The search described below seeks the biaxial strain in its plane at which Ge2NCl (single layer) has a mean nearest-neighbour distance of 2.1354 Å, within 0.0005 Å, with every run done with PBE in CP2K. Runs are available at -1, 0, +1 and +2 % and at no other settings, which means the setting in question can only be one of these.

At 0 %, the first value obtained is 2.1321 Å. The result falls short of the target, and a second point is needed to tell which way to move. At -1 %, the value is 2.1353 Å. That is close enough to 2.1354 Å to fall within the tolerance, and no further runs were needed.